Thickness of a film with (001) faces as a route to a target net spin moment per atom in FeB (Pnma)

The aim is to find the thickness of a film with (001) faces at which FeB (Pnma) has a net spin moment per atom of 0.858 μB, within 0.010 μB. Each run is a PBEsol calculation in GPAW 26.7.0. Runs can only be done at 4, 5.9, 7.9 and 9.9 Å.

The first run, at 7.9 Å, gives 0.797 μB. The value lies below the target. Since the direction is not yet known, a second run follows at 4 Å. It gives 0.978 μB. Between 4 Å and 7.9 Å the value passes the target. A run at 5.9 Å in that range gives 0.863 μB. That meets the target within the tolerance, so the search finishes with three runs.